**Screening of crystals that contain chlorine for band gap**

Which of 9 crystals that contain chlorine has a band gap of 1.7 eV, to within 0.1 eV? To answer this, the band gap is calculated for individual candidates in turn, using PBE+D3(BJ) in the unnamed code.

For all candidates, the mean atomic mass is available in advance, as given in the following table.

| candidate | mean atomic mass (u) |
|---|---|
| Ti2BrN2Cl (Pmm2) | 40 |
| SbI3Cl8 (P-1) | 66 |
| NbCl5 (I4/m) | 45 |
| AgSbCl4 (C2/m) | 62 |
| TaWAs2Cl2 (P-6m2) | 98 |
| AuBiCl4 (Cmmm) | 91 |
| NbCl5 (P2_1/c) | 45 |
| CaCl2 (CdI2 type) | 37 |
| Bi2SCl2O (P-4m2) | 89 |

Within crystals that contain chlorine, earlier results show a smaller band gap for most of those with a higher mean atomic mass. This serves as a guide in choosing among the candidates.

A first calculation, for NbCl5 (P2_1/c), gives 2.1 eV. To lower the result, the next crystal has a higher mean atomic mass: AgSbCl4, at 62 u. Its calculation gives 1.6 eV. The crystal sought has thus been found after two runs.